Calculations with LDA in CP2K were made to find at which biaxial strain in its plane the minimum direct gap of Ge2PBr (single layer) would come to 1.217 eV, with a tolerance of 0.007 eV. No settings other than -2, -1, 0, +1 and +2 % could be used for the runs.

The first run, at +1 %, gave 1.153 eV. As the result lay below the target and the direction was not yet known, a second run was made at -1 %. This gave 1.198 eV.

A straight line through the two most recent runs met the target at roughly -1.8 %. Since -2 % was the nearest available setting, it was taken next. It gave 1.232 eV. No setting met the tolerance. The target of 1.217 eV fell between the results for the adjacent settings -2 % and -1 %, of which -2 % came closer with 1.232 eV. Linear interpolation placed the target at about -1.6 %.